The question to be answered is at which biaxial strain in the (110) plane the band gap of InAgI2 (I4/mcm) reaches 0.656 eV, within 0.010 eV. It is answered by calculations with LDA (VWN) in FLEUR MaX-R8.1. The crystal structures had been relaxed with r2SCAN before these calculations were made. The settings at which a calculation may be performed are restricted to -1, 0, +1 and +2 %.

A first run is made at +1 %, and a value of 0.803 eV is obtained. The value exceeds the target, but one run does not show which way to go. A further run at 0 % is made, and 0.728 eV is obtained. If the last two points are joined by a straight line, the target is met at roughly -1.0 %. At -1 %, the nearest setting that can be used, the result is 0.658 eV. Since this lies within the tolerance, no further run is needed.